Adjustment of pressure to set the band gap of WSnO5 (Pmn2_1)

The band gap of WSnO5 (Pmn2_1) was to be brought to 1.03 eV, within 0.01 eV, by choice of the pressure. The runs used PBE in SIESTA. The set of settings was fixed in advance at 0, 3, 6 and 9 GPa, so runs could be made at these values only.

The search began at 3 GPa, which gave 0.94 eV. Too low so far. One run alone could not show the direction, and a second was made at 0 GPa, with 1.03 eV. That met the target of 1.03 eV within the tolerance, so the search stopped.